For CoAu (P4/mmm), the thickness of a film with (110) faces is sought at which a net spin moment per atom of 0.97 μB is obtained, with a tolerance of 0.01 μB. All runs were carried out with PBE in the unnamed code. The settings accessible to the calculations are restricted to 3.9, 5.9, 7.8 and 9.8 Å.

At 3.9 Å, a value of 1.01 μB is obtained. Since the value at the extreme setting used first was too high, the search was continued on the only remaining side, with 7.8 Å. A value of 0.95 μB was obtained. With the target between the values obtained at 3.9 Å and 7.8 Å, the next run is placed at 5.9 Å and gives 0.97 μB. The result therefore agrees with the target of 0.97 μB within the tolerance, so no further runs were made. In total, three runs were required.